The question addressed here is at which biaxial strain in the (010) plane the strain normal to the plane of BN (Fmm2) comes to -0.34 %, allowing a deviation of 0.03 %. Calculations with GFN1-xTB, run in tblite, are used to answer it. Calculations in this data set can be run only at -1.5, -0.75, +0.75 and +1.5 %, and no intermediate settings are available.

The initial run is made at +0.75 % and gives -0.05 %. The value so far was too high, and since a crystal that is stretched in a plane usually gets thinner across it, the search moved to +1.5 %, which gave -0.32 %. The result falls within the tolerance around the target -0.34 %, which ended the search after two runs.